Which of 16 crystals that contain tin has a bulk modulus of 134 GPa, within 4 GPa? We calculate the bulk modulus for one candidate at a time with PET-OMat-S in UPET 0.3.1. The table below shows the mean nearest-neighbour distance of each candidate, as found in earlier calculations.

| candidate | structure | mean nearest-neighbour distance (Å) |
|---|---|---|
| Co4GeSn | Pmc2_1 | 2.447 |
| PtSnPb4C4 | P3m1 | 2.338 |
| NiAg2Sn | Pm | 2.717 |
| RbSnBr3 | cubic perovskite | 3.182 |
| Co3Ni3Sn4S4 | Cm | 2.313 |
| Cu5AgSn2 | Pmm2 | 2.667 |
| HfSn5N8 | I-4 | 2.063 |
| SnPb4Se4S | C2/m | 3.031 |
| Mg4SiGeSn2N8 | P1 | 1.943 |
| Si7Ge3SnC | Cm | 2.260 |
| Si2GeSn | P-4m2 | 2.498 |
| YSn3 | Cu3Au type | 3.341 |
| Ag12Sn3Sb | Pmm2 | 2.979 |
| SiSn2Pb | Pmm2 | 2.744 |
| Si21GeSn2 | Cm | 2.385 |
| NiCuSnBi | Pmm2 | 2.590 |

A guide for crystals that contain tin: when the mean nearest-neighbour distance is larger, the bulk modulus is mostly lower. Earlier results show this.

Starting with Cu5AgSn2, we obtain 97 GPa.

This lies below the target. We move to a smaller mean nearest-neighbour distance and pick Si7Ge3SnC (2.260 Å). It gives 78 GPa.

Si7Ge3SnC breaks the rule, since its result moved away from the target. The mean nearest-neighbour distance alone does not decide. We continue. Since the value is too low, the next candidate has a smaller mean nearest-neighbour distance. That is Mg4SiGeSn2N8, with 1.943 Å. Its result is 134 GPa.

This crystal fits. No further candidate is needed.